One by one, 11 crystals of space group R3m can be calculated with LDA in VASP 6.6.1. The question is which of them has an effective electron mass of 0.66 mₑ, within 0.03 mₑ. Before these calculations, the crystal structures were relaxed with r2SCAN. The following table lists the minimum direct gap of the candidates, known from earlier calculations.

| candidate | minimum direct gap (eV) |
|---|---|
| ZnSiN2 | 0.8 |
| KLiTa2O6 | 2.0 |
| ScGe3H3O6 | 2.2 |
| B2PN | 1.5 |
| Si2GeN4 | 2.6 |
| ScGe3H3S6 | 1.1 |
| MgInAsSe | 0.4 |
| ZnAlAsS | 1.1 |
| AlIn4P5 | 0.7 |
| B5As2P3 | 2.6 |
| AlGa4As5 | 0.5 |

The search is guided by earlier results for crystals of space group R3m, in which a larger minimum direct gap usually came with a larger effective electron mass. We begin with AlGa4As5. Its effective electron mass comes out as 0.03 mₑ. The result lies below the target. We move to a crystal with a larger minimum direct gap, KLiTa2O6 (2.0 eV), and get 1.34 mₑ. That is too high, so the next candidate should have a smaller minimum direct gap: AlIn4P5, at 0.7 eV. It gives 0.06 mₑ. The value is below the target, so the next choice is ScGe3H3S6, with a larger minimum direct gap of 1.1 eV, and it gives 0.65 mₑ. That is close enough to the target to end the search, after four runs, with this crystal.